Among 11 crystals that contain gallium, which one has a mean nearest-neighbour distance of 2.5391 Å, within 0.0200 Å? r2SCAN+SOC calculations in the unnamed code are run for one candidate at a time.

Known mean atomic mass for each candidate:

| candidate | structure | mean atomic mass (u) |
|---|---|---|
| GaAlN2 | P4/mmm | 31 |
| Sc2GaC | P6_3/mmc | 43 |
| GaCu7 | Fm-3m | 64 |
| VGa | Cmcm | 60 |
| ScGa3N4 | P-43m | 39 |
| Ga3Au | Pm-3n | 102 |
| YGa2N3 | P2_1/m | 45 |
| Ga7Sb3As2P2 | P1 | 76 |
| AlGa3Sb3P | Pmm2 | 79 |
| Ga3BP3N | Cm | 41 |
| Ga4P3N | Pm-3m | 48 |

Earlier results for crystals that contain gallium show that a higher mean atomic mass mostly goes with a larger mean nearest-neighbour distance. This guides the choice.

The first candidate is GaAlN2. Its mean nearest-neighbour distance is 2.0665 Å. This is too low. The next candidate is GaCu7, whose mean atomic mass is higher, at 64 u. It gives 2.5553 Å. This is the crystal searched for. The search ends.